I searched 11 crystals of space group C2 for a formation energy of -2.0581 eV/atom, with a tolerance of 0.0900 eV/atom, calculating one candidate at a time with PBE in VASP 6.6.1. The table below gives the known mean atomic mass of each candidate.

```
candidate,mean atomic mass (u)
K2Hg3Ge2Se8,97.1
Ga4P3F3,42.9
Ti2SnO6,34.5
MgZn3Si2Sn2N8,39.1
Ta3Nb3PN5,76.9
Nb5O12,38.6
ZrNbSi2Ge2,64.3
ZnCu4HgSi2Se8,75.5
Si4Ge3CO16,24.9
NaLiTaNbO6,40.0
YInGe2O7,41.9
```

In earlier results for crystals of space group C2, the ones with a higher mean atomic mass mostly had a higher formation energy, which is what I used here.

For NaLiTaNbO6, my first candidate, the formation energy is -2.5977 eV/atom.

That is too low. The next candidate has a higher mean atomic mass. It is Ga4P3F3, at 42.9 u, and it gives -1.0447 eV/atom.

Since the value is too high, the next choice is YInGe2O7, whose mean atomic mass is lower at 41.9 u. The result is -2.1251 eV/atom.

So this crystal is the answer, after three runs.